# Looking among indium-doped crystals for a set change in volume per atom

The search covers 9 indium-doped crystals, looking for a change in volume per atom of -2.327 % give or take 0.200 %. Each candidate is calculated in turn, with PBEsol in VASP. Values of distance to the site's neighbours for the candidates come from earlier calculations and are given below.

| candidate | crystal structure | defect | mean distance to neighbours (Å) |
|---|---|---|---|
| ZnAu2SnTe4 | I-42m | In-doped, cell of 32 atoms | 2.8141 |
| SiC | wurtzite | In-doped, cell of 36 atoms | 2.1344 |
| Mg3Sb2 | P-3m1 | In-doped, cell of 45 atoms | 3.0439 |
| GaAl3N4 | P3m1 | In-doped, cell of 32 atoms | 2.0840 |
| LiCdC12 | P6/mmm | In-doped, cell of 56 atoms | 3.5143 |
| Mg3Pb3SeS5 | P3m1 | In-doped, cell of 48 atoms | 2.8837 |
| RhIr3O8 | Cmmm | In-doped, cell of 24 atoms | 2.0865 |
| Mg2Cd2Te3S | Pmm2 | In-doped, cell of 32 atoms | 2.8898 |
| CaGaAgSb2 | P3m1 | In-doped, cell of 30 atoms | 3.4774 |

For indium-doped crystals, earlier results link a larger distance to the site's neighbours with a smaller change in volume per atom in most cases. That trend steers the choice of candidate. The first candidate is In-doped GaAl3N4, with a change in volume per atom of 2.172 %. Too high. The next candidate should have a larger distance to the site's neighbours, so In-doped Mg3Sb2 (3.0439 Å) is tried. It gives 0.420 %. That is too high, so next comes a crystal with a larger distance to the site's neighbours: In-doped LiCdC12, at 3.5143 Å. It gives -4.529 %. Too low. The next candidate should have a smaller distance to the site's neighbours, so In-doped CaGaAgSb2 (3.4774 Å) is tried. It gives -0.464 %. The search has come to an end with no match for -2.327 %. Judging by the results and the rule behind the search, the distance to the site's neighbours ought to be between 3.4774 Å and 3.5143 Å. None of the untried candidates sits in that band. Of those tried, In-doped CaGaAgSb2 was nearest, with -0.464 %.